# Searching crystals of three elements for a given formation energy

One of 11 crystals of three elements is to be found whose formation energy is −0.43 eV/atom, to within 0.10 eV/atom. r2SCAN calculations in the unnamed code treat one candidate at a time.

Earlier calculations give the mean nearest-neighbour distance of each candidate:

```
candidate	structure	mean nearest-neighbour distance (Å)
ZrTaCu2	P-6m2	2.7803
Y4TaN5	I4	2.2264
AgPO3	Fd-3m	1.8530
GaIn6As7	R3m	2.6017
TiNbN2	Pmm2	2.1760
Sc2AlSi2	Immm	2.5761
PdPtSe4	P2_1/c	2.5356
Ta5W2C7	R-3m	2.2046
VAlC2	R-3m	2.0816
Mg3ZnO4	P4/mmm	2.1010
ScGaO3	R-3	1.9660
```

Guide: among crystals of three elements, earlier results link a larger mean nearest-neighbour distance with a higher formation energy in most cases. For AgPO3, the first candidate, the formation energy is −1.31 eV/atom. Since the value is too low, the next candidate has a larger mean nearest-neighbour distance: Mg3ZnO4, with 2.1010 Å. Result: −2.61 eV/atom. Mg3ZnO4 moved the result away from the target, against the rule of thumb. So mean nearest-neighbour distance is not all that counts. The search continues. To raise the result, the next crystal has a larger mean nearest-neighbour distance: ZrTaCu2, 2.7803 Å, giving 0.28 eV/atom. The last two results give a linear estimate of about 2.6134 Å for the mean nearest-neighbour distance. Among the rest, GaIn6As7 (2.6017 Å) is nearest. It gives −0.39 eV/atom. This matches the target of −0.43 eV/atom, so this crystal is the one sought. The search ends after four runs.